## Searching crystals that contain aluminium for a given minimum direct gap

Which of 11 crystals that contain aluminium has a minimum direct gap of 1.5 eV, within 0.1 eV? The minimum direct gap is calculated for one candidate at a time, with r2SCAN in VASP.

Earlier calculations give the volume per atom for every candidate, as shown in the table.

```json
[
  {"candidate": "NbAlSi2O8 (I-4m2)", "volume per atom (Å³)": 9.69},
  {"candidate": "AlGaInP3 (P3m1)", "volume per atom (Å³)": 22.08},
  {"candidate": "Ca2NbAlO6 (Fm-3m)", "volume per atom (Å³)": 11.28},
  {"candidate": "ScAl3N4 (P-43m)", "volume per atom (Å³)": 11.39},
  {"candidate": "AlGa2InP4 (P-4m2)", "volume per atom (Å³)": 21.59},
  {"candidate": "Sc2AlIn2N5 (C2/m)", "volume per atom (Å³)": 11.36},
  {"candidate": "Hf2Al2O7 (C2/m)", "volume per atom (Å³)": 12.16},
  {"candidate": "AlIn2SbAs2 (Imm2)", "volume per atom (Å³)": 28.67},
  {"candidate": "AlAgPt2F12 (P-1)", "volume per atom (Å³)": 13.07},
  {"candidate": "LaLuAl2O6 (Fm-3m)", "volume per atom (Å³)": 10.33},
  {"candidate": "Al2SiO5 (Pnma)", "volume per atom (Å³)": 10.37}
]
```

Within crystals that contain aluminium, those with a larger volume per atom have mostly shown a smaller minimum direct gap in earlier results, and this guides the search.

1. First in line is AlAgPt2F12, with a calculated value of 1.7 eV.
2. Too high. A larger volume per atom should help, so AlGa2InP4 (21.59 Å³) comes next and yields 1.8 eV.
3. Against expectation, AlGa2InP4 gives a value further from the target, so the volume per atom is only part of the picture. The search continues. To bring the value down, the search moves to a larger volume per atom. With 22.08 Å³, AlGaInP3 is chosen, and it gives 1.5 eV.

This is the crystal that was sought, and no further candidates need to be checked.